### Setting the lattice parameter a of MgGeN2 (Pna2_1) by share of Ge replaced by Si

At what share of Ge replaced by Si does the lattice parameter a of MgGeN2 (Pna2_1) reach 5.292 Å, within 0.010 Å? We answer this with LDA calculations in VASP. Calculations can only be run at the following settings: 0, 25, 50, 75 and 100 %.

Starting at 50 %, we obtain 5.352 Å. Too high, but a single run gives no direction, so we added a run at 75 %. It gives 5.298 Å. That is within the tolerance of the target, so the search stops here.